### Search among crystals of space group P-4m2 for a target band gap

Of 10 crystals of space group P-4m2, which reaches a band gap of 0.6 eV, within 0.1 eV? Calculations with SCAN in VASP answer this, one candidate at a time. Structures were relaxed beforehand with r2SCAN.

The following table gives the known mean atomic mass of each candidate.

| candidate | mean atomic mass (u) |
|---|---|
| ScAl5N6 | 22 |
| ZrHf3O8 | 63 |
| MgZnTe2 | 86 |
| Ca3Hf3Si2C2 | 74 |
| Pt2NCl | 110 |
| TiSnS4 | 49 |
| GaIn7Sb8 | 115 |
| GeSiC2 | 31 |
| ZrTiSe4 | 76 |
| GaIn5As6 | 91 |

The choice is guided by earlier results for crystals of space group P-4m2: a higher mean atomic mass usually comes with a smaller band gap.

The first candidate is GeSiC2, with a band gap of 1.7 eV.

The value lies above the target, so TiSnS4 is chosen for its higher mean atomic mass, 49 u. It yields 0.6 eV.

This meets the target within the tolerance, so the search ends here with this crystal.